The question here is which biaxial strain in the (001) plane brings the volume per atom of FeNiPd2 (P4/mmm) to 13.328 Å³, within 0.005 Å³. I ran EAM in LAMMPS to find it. The available runs cover -1, 0, +1 and +2 % and nothing in between.

The run at +1 % comes out at 13.311 Å³.

At this point the value was too low, and it is known that stretching a crystal usually gives it more volume. Following that, I tried +2 %, which gave 13.338 Å³.

This search has no successful setting. Between the neighbouring settings +1 % and +2 % the result passes the target of 13.328 Å³, but neither run lands within the tolerance. I record +2 %, at 13.338 Å³, as the closest. A straight line between the two results crosses the target at about +1.6 %.